Among 12 crystals that contain tungsten, one with a density of 16.33 g/cm³, within 0.20 g/cm³, is sought. Each candidate gets its own EAM calculation in LAMMPS.

Candidates with their known mean atomic mass:

| candidate | structure | mean atomic mass (u) |
|---|---|---|
| CoW | CsCl type | 121.4 |
| Ta3W | P4/mmm | 181.7 |
| TaW7 | C2/m | 183.5 |
| WMo8 | I4/mmm | 105.7 |
| AlAgPt2W12 | P2/m | 170.7 |
| TaW2Mo2 | C2/m | 148.1 |
| WMo | Fd-3m | 139.9 |
| Ta3W4 | R3 | 182.6 |
| W3Mo | R-3m | 161.9 |
| TiTaW2 | Pmmm | 149.1 |
| TaPt2W5 | P-4m2 | 186.3 |
| Ta2W2Mo | I4mm | 165.1 |

The choice follows earlier results for crystals that contain tungsten: those with a higher mean atomic mass mostly have a higher density as well.

Starting with TaW7: 18.96 g/cm³. Since the value is too high, TiTaW2 is tried next for its lower mean atomic mass of 149.1 u. It gives 14.80 g/cm³. The last two results give a linear estimate of about 161.8 u for the mean atomic mass. Among the remaining crystals W3Mo (R-3m) is closest, at 161.9 u. It gives 16.93 g/cm³. Search closed without a match. The results so far and the search rule put the wanted mean atomic mass between 149.1 u and 161.9 u, but no untried candidate falls in that range. Closest: W3Mo (R-3m), at 16.93 g/cm³.